**Choosing the strain along [001] under uniaxial stress at which TaNb3Ga4O16 (C2) attains a required volume per atom**

At which strain along [001] under uniaxial stress does the volume per atom of TaNb3Ga4O16 (C2) reach 10.54 Å³, to within 0.01 Å³? Calculations with PBEsol in VASP 6.6.1 are used to find out. Only the settings -3.6, -2.4, -1.2 and 0 % are available for calculation.

Starting at −2.4 %, we obtain 10.48 Å³. The value so far is too low. Since stretching a crystal usually gives it more volume, the next setting to try is −1.2 %, which gives 10.54 Å³. That is close enough to the target to count, and the search ends here.